We seek a crystal among 9 crystals of space group P4/mmm that contain nitrogen with a density of 6.2 g/cm³, within 0.2 g/cm³. The density is computed for one candidate at a time. The calculations use LDA in VASP.

Below, each candidate appears with its known mean atomic mass.

\begin{tabular}{lr}
\hline
candidate & mean atomic mass (u) \\
\hline
HfNbN2 & 74.85 \\
TiNbN2 & 42.20 \\
ScGaN2 & 35.67 \\
VMoN2 & 43.73 \\
TiAlN2 & 25.72 \\
LaLuN2 & 85.47 \\
V2NO & 32.97 \\
TaNbN2 & 75.47 \\
ZrNbN2 & 53.04 \\
\hline
\end{tabular}

Earlier results for crystals of space group P4/mmm that contain nitrogen show a pattern. Those with a higher mean atomic mass mostly have a higher density. This guides the choice.

1. The first calculation is for TiNbN2. It yields 7.2 g/cm³.
2. The result lies above the target. So we move to a lower mean atomic mass. V2NO, with 32.97 u, gives 6.5 g/cm³.
3. Draw a straight line through the last two points. It meets the target near a mean atomic mass of 29.01 u. TiAlN2 is closest, at 25.72 u, and yields 4.9 g/cm³.

The search is complete, with no crystal found. The bounds on the mean atomic mass are 25.72 u and 32.97 u. They come from the results so far together with the guiding rule. Every untried candidate lies outside them. The closest result belongs to V2NO, at 6.5 g/cm³.